Using GFN1-xTB in tblite, we search for the biaxial strain in the (110) plane at which the maximum zone-centre phonon frequency without LO shift of AlP (zinc blende) comes to 357.80 cm⁻¹, allowing a deviation of 1.00 cm⁻¹. We can run the calculation only at -1.2, 0, +1.2 and +2.4 %.

The first run, at 0 %, gives 368.90 cm⁻¹. This value is too high, and one run does not tell us which way to go, so we add a second run at +2.4 %. It gives 357.88 cm⁻¹. The result is close enough to the target of 357.80 cm⁻¹, so no further run is needed.